### Search over strain along [010] under uniaxial stress for a target volume per atom in Cu2WSe2S2 (P2)

At which strain along [010] under uniaxial stress does the volume per atom of Cu2WSe2S2 (P2) come to 23.205 Å³, to within 0.030 Å³? Calculations with rev-vdW-DF2 in Quantum ESPRESSO are used to answer this. Calculations are available only at the following settings: 0, +1.5, +3 and +4.5 %.

The first run, at 0 %, gives 22.725 Å³. So far the result is too low. It is known that stretching a crystal usually gives it more volume. The search therefore moves to +3 %, which yields 23.200 Å³. This value meets the target of 23.205 Å³ within the tolerance, which concludes the search.